Setting the band gap of HfSiGe4N8 (R3m) by adjusting the biaxial strain in the (10-10) plane

I want the biaxial strain in the (10-10) plane at which HfSiGe4N8 (R3m) has a band gap of 2.83 eV, to within 0.02 eV. To find it, I run HSE06@PBE calculations in GPAW. The structures used here had already been relaxed with r2SCAN. Runs are only possible at -1.6, -0.8, 0, +0.8 and +1.6 %.

My first calculation is at −0.8 %, and the result is 3.24 eV.
The value is above the target. To learn which direction lowers it, I run a second point at 0 % and get 3.16 eV.
That moved toward the target but fell short. I continue to +1.6 % and get 2.84 eV.
This satisfies the tolerance, so no further run is needed.